Which of 13 films that contain oxygen has an ionisation energy of 8.624 eV, within 0.100 eV? I calculate the ionisation energy with HSE06 in VASP 6.6.1, one candidate at a time. The crystal structures used here had been relaxed beforehand with r2SCAN.

From earlier calculations I already have the band gap for every candidate:

| candidate | crystal structure | film | band gap (eV) |
|---|---|---|---|
| TaVO5(010) | P2_1/m | 9.3 Å | 2.618 |
| GeO2(001) | P4_12_12 | 9.0 Å | 3.954 |
| MgCd3O4(010) | Amm2 | 8.6 Å | 1.929 |
| LiTaO3(11-20) | R3c | 7.8 Å | 4.608 |
| ZnO(110) | rock salt | 12.1 Å | 1.629 |
| MgSc2GeO6(010) | P2_1/c | 10.6 Å | 4.633 |
| NbAlO4(010) | Pbcn | 5.6 Å | 5.476 |
| ScAsO4(110) | I4_1/amd | 9.5 Å | 5.320 |
| SrBi2O6(11-20) | P-31m | 11.1 Å | 2.387 |
| ZnCdO2(11-20) | R3m | 5.1 Å | 2.361 |
| NaBiO3(11-20) | R-3 | 8.4 Å | 2.413 |
| Al3GaO6(11-20) | R-3 | 7.3 Å | 4.953 |
| NaIO4(001) | I4_1/a | 8.8 Å | 4.165 |

Earlier results for films that contain oxygen show that those with a larger band gap mostly have a higher ionisation energy. I use this to choose the next candidate. The search begins with MgSc2GeO6(010). Its ionisation energy is 7.422 eV. That is too low, so I take a crystal with a larger band gap next: NbAlO4(010), whose band gap is 5.476 eV. It gives 8.556 eV. With this crystal the search is complete after two runs.